Task: find the biaxial strain in the (100) plane at which the band gap of SiGe3O8 (Cmmm) reached 4.5 eV, within 0.1 eV. Calculations were run with PBE0@PBE in GPAW. Structures used here came from an earlier relaxation with PBE. The runs were limited to 0, +0.5, +1 and +1.5 %. No other settings were possible.

Run 1 was made at +1.5 % and gave 4.1 eV. The result of the first run, made at an end of the range of settings, was too low. That left only the settings on one side. +0.5 % was tried next and gave 4.3 eV. The last step went the right way but not far enough, so the next run was at 0 %, further on. It gave 4.5 eV. The result lay within the tolerance, so the search stopped there.